What thickness of a hydrogen-capped film with (11-20) faces brings the ionisation energy of Si2GeSn (R3m) to 4.86 eV, within 0.03 eV? This was settled by calculations with r2SCAN, using the unnamed plane-wave code. The settings at which runs are possible are limited to 4.1, 6.2, 8.3 and 10.3 Å.

First, a run at 4.1 Å was made, giving 5.14 eV.

Since the first run already used an extreme setting and its value came out too high, the search could only continue in one direction. The next run was made at 6.2 Å, which gave 4.86 eV.

With this result the target of 4.86 eV is reached within the tolerance, and the search was ended after two runs.